We want the volume per atom of Al5InN6 (P3m1) to equal 10.683 Å³, within 0.050 Å³. The setting we vary is the pressure. Each run is an SCAN calculation in VASP 6.6.1. Only the following settings can be chosen for a run: 0, 5, 10, 15 and 20 GPa.

First we try 0 GPa. We obtain 11.158 Å³.

The current value is too high. Here the physics helps, since pressure lowers the volume per atom. The next setting is therefore 10 GPa. It gives 10.652 Å³. That is what we wanted. The target of 10.683 Å³ is reached within the tolerance, and the search ends after two runs.